Which crystal has a band gap of 2.06 eV, within 0.10 eV? There are 14 crystals of three elements to choose from. We calculate the band gap for one at a time, with revTPSS in VASP. Structure relaxation was done earlier, with PBE. The mean atomic mass of each candidate is already known. It is listed below.

| candidate | structure | mean atomic mass (u) |
|---|---|---|
| FeNiO2 | P4/mmm | 37 |
| ZrHf3C4 | R-3m | 84 |
| Sc3TaO7 | C222_1 | 39 |
| TaMoN2 | P-6m2 | 76 |
| ZrTi3Si4 | Pm | 43 |
| Cs4Sb3As3 | Cm | 112 |
| LiAlO2 | P4_12_12 | 16 |
| Ge3SnO8 | P2/m | 39 |
| Pb2TeSe | P-4m2 | 155 |
| Hf2Ag2O5 | P4/mmm | 73 |
| GaFeO3 | R-3 | 35 |
| SiGe3O8 | Immm | 31 |
| V2GeSn | P3m1 | 73 |
| GaAl3N4 | P3m1 | 26 |

To choose, we look at earlier results for crystals of three elements. There, a smaller band gap mostly goes with a higher mean atomic mass.

For Ge3SnO8, the first candidate, we get 1.01 eV. The result lies below the target. So we turn to LiAlO2, which has a lower mean atomic mass of 16 u. Its value is 4.62 eV. A linear estimate from the last two results gives a mean atomic mass of about 32 u. Among the crystals left, SiGe3O8 is nearest, at 31 u. There we get 2.06 eV. This matches the target of 2.06 eV, so this crystal is the answer.